Identifying a crystal with a prescribed net spin moment per atom among films that contain iron

Calculations with PBE in GPAW 26.7.0 are used to find, among 8 films that contain iron, a crystal with a net spin moment per atom of 2.360 μB, within 0.040 μB. The candidates are treated one at a time. The following table lists the density of states near the Fermi level of the candidates, taken from earlier calculations.

```json
[
  {"candidate": "Fe2CoAg(110)", "crystal structure": "Pmmm", "film": "8.6 Å", "DOS within 0.2 eV of the Fermi level (states/eV per atom)": 1.031},
  {"candidate": "FeSe(10-10)", "crystal structure": "NiAs type", "film": "13.3 Å", "DOS within 0.2 eV of the Fermi level (states/eV per atom)": 1.082},
  {"candidate": "Fe2RhRu(110)", "crystal structure": "–", "film": "8 Å, Rh at the surface", "DOS within 0.2 eV of the Fermi level (states/eV per atom)": 1.476},
  {"candidate": "Fe4Ni(100)", "crystal structure": "C2/m", "film": "5.8 Å", "DOS within 0.2 eV of the Fermi level (states/eV per atom)": 1.222},
  {"candidate": "TiFeSb4(100)", "crystal structure": "I422", "film": "6.6 Å", "DOS within 0.2 eV of the Fermi level (states/eV per atom)": 0.854},
  {"candidate": "Fe3Ni2(0001)", "crystal structure": "R-3m", "film": "4.1 Å", "DOS within 0.2 eV of the Fermi level (states/eV per atom)": 1.182},
  {"candidate": "MnFeGe2(001)", "crystal structure": "P2_1", "film": "14.1 Å", "DOS within 0.2 eV of the Fermi level (states/eV per atom)": 0.641},
  {"candidate": "Fe2CoNi(001)", "crystal structure": "Cmcm", "film": "8.2 Å", "DOS within 0.2 eV of the Fermi level (states/eV per atom)": 0.904}
]
```

For films that contain iron, previous results suggest that the density of states near the Fermi level and the net spin moment per atom tend to rise together: those with a higher density of states near the Fermi level mostly have a larger net spin moment per atom. This serves as a guide in the present search.

The first candidate is Fe3Ni2(0001), with a net spin moment per atom of 1.995 μB. This value is too low, so a crystal with a higher density of states near the Fermi level is considered next: Fe4Ni(100), whose density of states near the Fermi level is 1.222 states/eV per atom. It gives 2.370 μB. This crystal is therefore the one that was sought, and the search ends after two runs.